The target was a formation energy of −0.61 eV/atom, within 0.07 eV/atom, and the candidates were 13 crystals that contain cobalt. I calculated them one at a time with PBE in the unnamed code.

The mean nearest-neighbour distance of each candidate was already known from earlier calculations:

| candidate | structure | mean nearest-neighbour distance (Å) |
|---|---|---|
| Al7Co4Cu3 | P3m1 | 2.4724 |
| CoNiF4 | Cmmm | 2.0281 |
| FeCo | Cmmm | 2.4506 |
| Fe3Co2Pt | Cmmm | 2.4958 |
| MgCo2O4 | spinel | 1.9364 |
| Ti3Co2NiSiGe2 | Pm | 2.4232 |
| CoCu2Se3 | P-6m2 | 2.3609 |
| Co3NiAu2Sn2 | Fmmm | 2.7030 |
| CoNi2B3 | Amm2 | 1.9419 |
| Co2NiSi6 | I4/mmm | 2.3138 |
| CoPdSiGe | P2_1 | 2.3704 |
| Sc2Co2N3Cl3 | P-6m2 | 2.1616 |
| LiZrNbCo | Pmm2 | 2.6007 |

I relied on a trend seen in earlier results for crystals that contain cobalt: a larger mean nearest-neighbour distance mostly came with a higher formation energy.

First I calculated Co3NiAu2Sn2. Its formation energy was 0.09 eV/atom. The result was above the target, so the next candidate needed a smaller mean nearest-neighbour distance. I chose Ti3Co2NiSiGe2 (2.4232 Å), which gave −0.67 eV/atom. That was within the tolerance of the target, so this crystal was the one I was looking for.